Among 10 crystals that contain fluorine, I search for a shear modulus of 9.80 GPa within 0.70 GPa, using PBE+D3(BJ) in SIESTA for one candidate after another.

Earlier calculations provide the formation energy for each candidate, as follows.

```
candidate   structure  formation energy (eV/atom)
KAgSnF6         F-43m                     -2.2571
Li2SnF6         P-31m                     -2.9705
K4IF3           Pm-3m                     -2.3860
BaLiTeF        P4/nmm                     -2.4921
KAgSiF6         F-43m                     -2.6429
Cs2CdCl2F2     I4/mmm                     -2.2702
Cs2CdF4        I4/mmm                     -2.7632
CaPbF4           R-3m                     -3.2645
K2MgH2F2       I4/mmm                     -1.8416
KAgGeF6         F-43m                     -2.2490
```

I chose candidates with this in mind: among crystals that contain fluorine, earlier results show that the shear modulus is mostly lower where the formation energy is higher.

1. For K4IF3, the first candidate, I get 11.86 GPa.
2. The result is too high. I move to a higher formation energy and try Cs2CdCl2F2 (-2.2702 eV/atom), which gives 9.18 GPa.

This crystal meets the target of 9.80 GPa, which ends the search.